Problem: at which strain along [0001] under uniaxial stress does the volume per atom of GeBi4Te7 (P-3m1) reach 33.135 Å³, within 0.010 Å³? Calculations with rev-vdW-DF2 in Quantum ESPRESSO answer this. The calculations are restricted to the settings -1.5, -1, -0.5 and 0 %.

The first run, at 0 %, gives 33.384 Å³. With the value too high, the next setting is chosen on the side indicated by physics: stretching a crystal usually gives it more volume. This gives −0.5 %, with the result 33.298 Å³. A line through the last two points meets the target at about −1.45 %. The run at −1.5 %, the nearest setting, yields 33.140 Å³. This meets the target 33.135 Å³ within the tolerance. The search ends, having taken three runs.